Screening of crystals of space group R3 for density

Calculations with PBE in VASP 6.6.1, made for one candidate at a time, are used to identify which of 13 crystals of space group R3 has a density of 5.0 g/cm³, within 0.2 g/cm³. The mean atomic mass is already known for every candidate and is listed below.

| candidate | mean atomic mass (u) |
|---|---|
| LaFe2SbO6 | 47 |
| TiMn3O6 | 31 |
| Al3Pd4Ge | 72 |
| Cr2BiSbO6 | 53 |
| Ag6WSiO8 | 62 |
| MgTi2CoO6 | 27 |
| Al3Ga4InO12 | 33 |
| BaZrFe2O6 | 44 |
| YGa2InO6 | 44 |
| Fe3RuSn4 | 93 |
| Ta3Co2WMo3 | 126 |
| TiSi5C6 | 22 |
| Al3Pd4Si | 67 |

Previous results show a trend within crystals of space group R3: a higher mean atomic mass mostly goes with a higher density. The search uses this to choose. As a starting point, Ag6WSiO8 is calculated, giving a density of 6.4 g/cm³. Since the result exceeds the target, the next candidate is LaFe2SbO6, with a lower mean atomic mass of 47 u. Its result is 6.5 g/cm³. For LaFe2SbO6, the result departs from the target instead of approaching it, so the mean atomic mass alone does not decide the outcome. The search goes on. A lower mean atomic mass is needed after this high result, and TiMn3O6, at 31 u, is calculated next, giving 4.9 g/cm³. The search concludes with TiMn3O6, whose value of 4.9 g/cm³ meets the target.